**A crystal with the wanted band gap among crystals of space group P3m1 that contain sulfur**

Target: a band gap of 2.12 eV, within 0.06 eV, among 9 crystals of space group P3m1 that contain sulfur. Each candidate is calculated separately with LDA (VWN) in FLEUR MaX-R8.1. The geometries used here were relaxed with PBEsol first.

Each candidate's mean atomic mass is already available. The list:

| candidate | mean atomic mass (u) |
|---|---|
| Al2CS | 24.5 |
| MgZn2S3 | 41.9 |
| Hg6SeS5 | 120.2 |
| Cd4TeSe2S | 95.9 |
| MgZn2SeS2 | 49.7 |
| Zn6SeS5 | 52.6 |
| Zn5CdS6 | 52.6 |
| ZnCd2HgS4 | 77.4 |
| Cd6SeS5 | 76.1 |

For crystals of space group P3m1 that contain sulfur, previous results show the band gap is mostly smaller where the mean atomic mass is higher. We use this to pick the next candidate. Candidate 1 is Hg6SeS5, with a band gap of 0.00 eV. That's too low, so next is a crystal with a lower mean atomic mass: MgZn2S3, at 41.9 u. It gives 2.15 eV. That matches the target of 2.12 eV, and the search is done after two runs.